## A search over pressure for the wanted band gap of Sr2HfSnO6 (P4/mmm)

The goal is a band gap of 4.35 eV for Sr2HfSnO6 (P4/mmm), within 0.04 eV. We look for the pressure that gives it. The runs use LDA in Quantum ESPRESSO. Nothing between the listed points is computed. The available settings are 0, 3, 6, 9 and 12 GPa.

First try: 0 GPa. That gives 3.84 eV. At the extreme setting used first, the computed value is too low. The remaining settings lie on a single side, and 3 GPa is taken next. It gives 4.02 eV.

Use the last two points for a linear estimate. That gives about 8.5 GPa. The available setting nearest to it is 9 GPa, with 4.37 eV. That does it. At 9 GPa we get 4.37 eV, which counts as 4.35 eV. We needed three runs.